## Picking a crystal from crystals of space group I4/mcm that contain oxygen by its lattice parameter c

Among 12 crystals of space group I4/mcm that contain oxygen, we look for one with a lattice parameter c of 7.9367 Å, to within 0.0300 Å. Calculations use PET-MAD-S 1.6 in UPET, one candidate per run. The table below gives the known mean atomic mass of every candidate.

| candidate | mean atomic mass (u) |
|---|---|
| SrMoO3 | 46.3 |
| PbTiO3 | 60.6 |
| SrZrO3 | 45.4 |
| SnPbO3 | 74.8 |
| LaAlO3 | 42.8 |
| CaOsO3 | 55.7 |
| CaTiO3 | 27.2 |
| SrTaNO2 | 62.9 |
| CaMoO3 | 36.8 |
| SrTiO3 | 36.7 |
| SrSnO3 | 50.9 |
| SrHfO3 | 62.8 |

The choice is guided by earlier results for crystals of space group I4/mcm that contain oxygen, where a higher mean atomic mass mostly went along with a larger lattice parameter c.

The calculation for SrSnO3, our first candidate, gives a lattice parameter c of 8.2102 Å. That result is too high, so a crystal with a lower mean atomic mass comes next: CaMoO3, whose mean atomic mass is 36.8 u. It gives 7.8731 Å. Because the result is too low, LaAlO3 is calculated next. Its mean atomic mass of 42.8 u is higher, and it yields 7.5663 Å. The result for LaAlO3 moved away from the target, against the rule of thumb, so the mean atomic mass is not all that counts. The search goes on. Because the result is too low, SrMoO3 is calculated next. Its mean atomic mass of 46.3 u is higher, and it yields 7.9390 Å. The value is within the tolerance, so the search ends with this crystal after four runs.